Which of 8 crystals that contain cobalt has a Young's modulus of 130.76 GPa, within 4.00 GPa? We calculate the Young's modulus with MACE-MPA-0 in MACE 0.3.16, one candidate at a time. Previous calculations provide the volume per atom of all candidates, and the following table summarizes them.

```
candidate              volume per atom (Å³)
Co4Pd (C2/m)                         11.962
ScVMnCo (P4mm)                       13.562
TiAl8CoNi4 (P2/m)                    13.851
Nb2Co8CuMo (P-4m2)                   12.294
FeCo2Ni4Pt (P-4m2)                   11.740
ZrCoAs (half-Heusler)                16.602
TaNbCo4 (F-43m)                      12.764
CoAg2Sn (Pmm2)                       17.023
```

The choice of the next candidate follows a trend seen in earlier results for crystals that contain cobalt: a larger volume per atom mostly comes with a lower Young's modulus.

For Nb2Co8CuMo, our first candidate, the calculation yields 207.15 GPa.

We are above the target and move to ScVMnCo, whose volume per atom of 13.562 Å³ is larger. This gives 132.88 GPa.

This is the crystal the search looks for, and the search ends after two runs.